In this exercise, we search 8 crystals that contain cadmium for one with an elastic constant C13 of 103 GPa, to within 1 GPa. Each candidate is calculated separately with PBEsol in the unnamed plane-wave code.

From earlier calculations we already know the volume per atom of every candidate. Here they are:

| candidate | volume per atom (Å³) |
|---|---|
| CdBiO3 (R3) | 14.35 |
| CdSbO3 (R3) | 13.50 |
| MgCdO2 (P4/nmm) | 11.38 |
| MgCd2O3 (P3m1) | 14.71 |
| Cd2BiSbO6 (R3) | 13.63 |
| Cd2SiSnP4 (I-4) | 22.91 |
| CdO (wurtzite) | 16.09 |
| Mg2ZnCdO4 (P3m1) | 12.86 |

To choose the next candidate, we use a trend seen in earlier results for crystals that contain cadmium: those with a larger volume per atom mostly have a lower elastic constant C13.

We start with Mg2ZnCdO4. Its elastic constant C13 is 94 GPa.

We need a higher result, which points to a smaller volume per atom. MgCdO2, with 11.38 Å³, gives 103 GPa.

We are within the tolerance now, so the search stops here with this crystal after two runs.